# Selecting from crystals that contain aluminium by density

We searched 12 crystals that contain aluminium for one with a density of 10.232 g/cm³, within 0.200 g/cm³. Each candidate was calculated in turn with PBEsol in Quantum ESPRESSO 7.5. The known mean atomic mass of every candidate is listed below.

```
candidate    structure  mean atomic mass (u)
ScAlIn2As4        P3m1                  75.2
Cr2AlCuS6           R3                  38.7
AlGa2N3         P6_3mc                  34.7
Al5CuAu4         P-6m2                  98.6
NbAl2Co          I-4m2                  51.5
TiAl4Ni           Amm2                  35.7
Al2SbAs           P3m1                  62.7
Al3Ga3As2P4       Pmm2                  47.0
Al8Ge3C3          C2/m                  33.6
AlB2As3          I-4m2                  45.6
Al4CoNi2Ir        Pmmm                  59.6
AlGa2InP4        P-42m                  50.6
```

Earlier results for crystals that contain aluminium show that those with a higher mean atomic mass mostly have a higher density. We used this to guide the choice.

For Al3Ga3As2P4, the first candidate, the density is 3.701 g/cm³. The value is too low. The next candidate, Al5CuAu4, has a higher mean atomic mass of 98.6 u and gives 10.271 g/cm³. Its value matches 10.232 g/cm³ within the tolerance, so this crystal is the one we looked for.